**Al3GaAs2P2 (Pm): the biaxial strain in the (001) plane that gives the wanted mean nearest-neighbour distance**

The aim is a mean nearest-neighbour distance of 2.3972 Å for Al3GaAs2P2 (Pm), within 0.0010 Å. The biaxial strain in the (001) plane required is searched for with PBE in VASP. Calculations are available for -1, 0, +1 and +2 % only.

A first run at 0 % gives 2.4052 Å.

So far the value is too high. −1 % is tried next, since stretching a crystal usually moves its atoms apart. It gives 2.3972 Å. The target is thus met within the tolerance after two runs.